# Searching among crystals that contain silicon for a chosen minimum direct gap

Among 8 crystals that contain silicon, we look for one whose minimum direct gap is 0.52 eV, to within 0.02 eV. Each candidate is calculated separately with PBE, using FLEUR. All structures had first been relaxed with r2SCAN, and the calculations were then done on those structures.

The table below lists the mean atomic mass of each candidate, which is already known.

```json
[
  {"candidate": "Ca3SiSe", "structure": "P3m1", "mean atomic mass (u)": 45},
  {"candidate": "TiSiC2", "structure": "P3m1", "mean atomic mass (u)": 25},
  {"candidate": "Si3SnO8", "structure": "C2/m", "mean atomic mass (u)": 28},
  {"candidate": "Ca3SiS", "structure": "P3m1", "mean atomic mass (u)": 36},
  {"candidate": "Ru4Si3Ge", "structure": "R3", "mean atomic mass (u)": 70},
  {"candidate": "SiGe", "structure": "P-6m2", "mean atomic mass (u)": 50},
  {"candidate": "SiGe", "structure": "wurtzite", "mean atomic mass (u)": 50},
  {"candidate": "ZrSiC2", "structure": "P3m1", "mean atomic mass (u)": 36}
]
```

Earlier results for crystals that contain silicon show that those with a higher mean atomic mass mostly have a smaller minimum direct gap. We use this to guide the choice of candidates. The calculation for Ca3SiSe comes first and gives 0.82 eV. This is too high, so we turn to a crystal with a higher mean atomic mass: SiGe (P-6m2), whose mean atomic mass is 50 u. It gives 0.52 eV. This is close enough to the target, so we have found the crystal in question.